Which of the films with (100) faces has the wanted minimum direct gap?

Among 14 films with (100) faces, one with a minimum direct gap of 1.30 eV, within 0.07 eV, is wanted. The calculations are done with PBEsol in VASP 6.6.1, candidate by candidate.

For each candidate we already have the mean nearest-neighbour distance from previous calculations:

```
candidate        crystal structure    film  mean nearest-neighbour distance (Å)
BSbO4(100)                     I-4  12.0 Å                                 1.53
TeO2(100)                 P4_32_12   9.6 Å                                 1.90
MgZn5O6(100)                    C2   9.7 Å                                 1.92
GaCu2BS4(100)                  I-4   5.1 Å                                 2.00
PbO2(100)                   rutile   7.5 Å                                 2.14
Hf2N2O(100)                   C2/m  17.7 Å                                 2.09
Si2Ge2SnC(100)                Imm2   3.8 Å                                 2.05
GaIn2As2N(100)                Imm2   5.8 Å                                 2.19
ZnCd2SeS2(100)                Imm2   4.1 Å                                 2.34
Ga5Sb4As(100)                  I-4  14.3 Å                                 2.59
Al2GaP2N(100)                 Imm2   5.4 Å                                 2.12
SnPb2TeSe2(100)               Immm   4.3 Å                                 2.83
Al5SbAs4(100)                I-4m2   4.1 Å                                 2.42
Pb4Te3S(100)                  C2/m  14.5 Å                                 2.95
```

The choice of candidate is guided by earlier results for films with (100) faces, in which a larger mean nearest-neighbour distance mostly came with a smaller minimum direct gap.

First, we calculate MgZn5O6(100). The result is 1.48 eV. Too high. The next choice is GaCu2BS4(100), with a larger mean nearest-neighbour distance of 2.00 Å, and it yields 1.29 eV. With a result this close to 1.30 eV, this crystal is the answer, found after two runs.